I want to find which of the 13 films that contain cobalt reaches a surface energy of 1.414 J/m², within 0.070 J/m². To answer this I calculate one candidate at a time with LDA in VASP. For each candidate, the mean nearest-neighbour distance is known from earlier calculations:

| candidate | crystal structure | film | mean nearest-neighbour distance (Å) |
|---|---|---|---|
| CoCuAg(110) | I4mm | 3.7 Å | 2.376 |
| In2CoNi(110) | P4/mmm | 8.6 Å | 2.589 |
| Al8Co3(100) | C2/m | 8.1 Å | 2.390 |
| CoAg(11-20) | WC type | 6.6 Å | 2.401 |
| Co3Ni2Si10(001) | C2/m | 8.0 Å | 2.274 |
| InCoCuAu(110) | F-43m | 6.4 Å | 2.582 |
| Fe2CoNiB2(110) | Fmm2 | 5.3 Å | 2.019 |
| CoAuPb4(100) | I422 | 6.9 Å | 2.651 |
| CoNiSiGe(010) | Pmc2_1 | 11.5 Å | 2.240 |
| Sc3CoC4(100) | Immm | 8.4 Å | 1.817 |
| CoSi2(111) | fluorite | 12.2 Å | 2.271 |
| CoAgSb2(10-10) | P-3m1 | 13.9 Å | 2.551 |
| CoNi2Si6(100) | Immm | 5.6 Å | 2.281 |

Earlier results for films that contain cobalt show that those with a larger mean nearest-neighbour distance mostly have a lower surface energy. This relation guides the choice among the candidates.

1. The first candidate is CoNiSiGe(010), with a surface energy of 2.548 J/m².
2. Since the result is above the target, I picked a crystal with a larger mean nearest-neighbour distance: InCoCuAu(110), at 2.582 Å. It gives 1.443 J/m².

That matches the target of 1.414 J/m², and the search ends after two runs.